The question is which of 14 crystals of space group R3m that contain sulfur has a minimum direct gap of 2.214 eV, within 0.200 eV. The minimum direct gap is calculated for one candidate at a time with GLLB-SC in GPAW. The calculations were done on structures that had previously been relaxed with PBEsol. For each candidate, the mean atomic mass is known beforehand. These values are listed here.

| candidate | mean atomic mass (u) |
|---|---|
| Mg2SeS | 40 |
| MgCdSeS | 62 |
| MgZnS2 | 38 |
| Tl3AsS3 | 112 |
| GeSnTeS | 88 |
| CdHgS2 | 94 |
| Zn3CdSe3S | 72 |
| ZnPbSeS | 96 |
| ZnHgS2 | 83 |
| MgCdS2 | 50 |
| MgPbSeS | 86 |
| GeS | 52 |
| MgHgS2 | 72 |
| CdPbSeS | 108 |

For crystals of space group R3m that contain sulfur, earlier results indicate that the minimum direct gap is mostly smaller when the mean atomic mass is higher. This trend was applied when selecting candidates.

First, ZnHgS2 is tried, giving 1.301 eV. The result is below the target. Zn3CdSe3S, whose mean atomic mass is lower (72 u), is calculated next, and 2.234 eV is obtained. With this, the sought crystal is found, and no further candidates were calculated.